We want to find, among 13 crystals of three elements, one with an effective hole mass of 0.308 mₑ, give or take 0.050 mₑ. Candidates are calculated one after another with r2SCAN in VASP.

Earlier calculations give the following minimum direct gaps for the candidates.

```
candidate           minimum direct gap (eV)
AlGaO3 (R-3c)                          3.74
MgZrN2 (P3m1)                          3.40
GaAlP2 (Pmc2_1)                        1.93
Si3Ge3N8 (Pm)                          3.92
In3BN4 (Pm)                            0.46
Sr3SiO (Imma)                          0.41
Al5GaN6 (P31m)                         4.43
In4AsP3 (I-42m)                        0.79
Ti2CN4 (P-3m1)                         1.74
Y12SiO20 (I23)                         3.47
BaCu2O2 (I4_1/amd)                     1.65
ScIn3N4 (Cm)                           1.05
Al4SbAs3 (R3m)                         1.20
```

Earlier results for crystals of three elements show that those with a larger minimum direct gap mostly have a larger effective hole mass, which guides the choice.

1. A first calculation, for BaCu2O2, yields an effective hole mass of 0.953 mₑ.
2. This is above the target, so we move to a crystal with a smaller minimum direct gap, namely Sr3SiO (0.41 eV), which gives 0.138 mₑ.
3. From a straight line through the last two results, the minimum direct gap we want is about 0.67 eV. The nearest remaining candidate is In4AsP3 (0.79 eV), giving 0.134 mₑ.
4. The result for In4AsP3 has moved away from the target, against the rule of thumb, so the minimum direct gap is clearly not all that counts. The search continues. Since the value is too low, a crystal with a larger minimum direct gap comes next. That is Al4SbAs3, at 1.20 eV, and it yields 0.277 mₑ.

This crystal is the one sought, which ends the search after four runs.